Which of 9 crystals with the zinc-blende structure has a shear modulus of 30 GPa, within 1 GPa? The shear modulus was calculated for one candidate at a time with PBE+D3(BJ) in GPAW. The mean nearest-neighbour distance of each candidate is known from earlier calculations and is listed in the table below.

| candidate | mean nearest-neighbour distance (Å) |
|---|---|
| CdTe | 2.8131 |
| InSb | 2.8232 |
| AlP | 2.3629 |
| AlAs | 2.4564 |
| GaP | 2.3762 |
| HgTe | 2.8336 |
| GaAs | 2.4689 |
| ZnTe | 2.6298 |
| ZnSe | 2.4466 |

The selection is guided by earlier results for crystals with the zinc-blende structure: in these, a larger mean nearest-neighbour distance mostly goes with a lower shear modulus. The search begins with HgTe, which gives 13 GPa. To raise the result, a candidate with a smaller mean nearest-neighbour distance is needed. ZnTe, at 2.6298 Å, gives 23 GPa. Linear estimate from the last two points: target at a mean nearest-neighbour distance of about 2.4871 Å. Closest remaining candidate: GaAs, at 2.4689 Å. Result: 41 GPa. With three runs completed, the search is closed without a result. The wanted crystal is expected to have a mean nearest-neighbour distance somewhere between 2.4689 Å and 2.6298 Å, according to the results and the rule followed throughout, and no untried candidate meets this condition. The closest value was 23 GPa, found for ZnTe.